Share of P replaced by As as a control parameter for the formation energy of MgGeP2 (I-42d)

The question addressed here is the share of P replaced by As needed for the formation energy of MgGeP2 (I-42d) to reach -0.390 eV/atom within 0.002 eV/atom. It is answered by r2SCAN calculations run in the unnamed plane-wave code. Calculations are available only at 0, 25, 50, 75 and 100 %.

The search starts at 100 %, where the result is -0.364 eV/atom. A value that is too high at the extreme setting of the range leaves only one direction open. The search continued with 75 % and obtained -0.371 eV/atom. From a linear estimate through the last two points, the target lies at about 7 %. The next run therefore uses 0 % and gives -0.402 eV/atom. A straight line through the last two runs reaches the target at about 29 %. The nearest available setting is 25 %, which gives -0.390 eV/atom. This satisfies the tolerance around the target -0.390 eV/atom, and the search concludes after four runs.

For reference, the runs described above are listed below in the sequence in which they were made.

| share replaced (%) | formation energy (eV/atom) |
|---|---|
| 100 | -0.364 |
| 75 | -0.371 |
| 0 | -0.402 |
| 25 | -0.390 |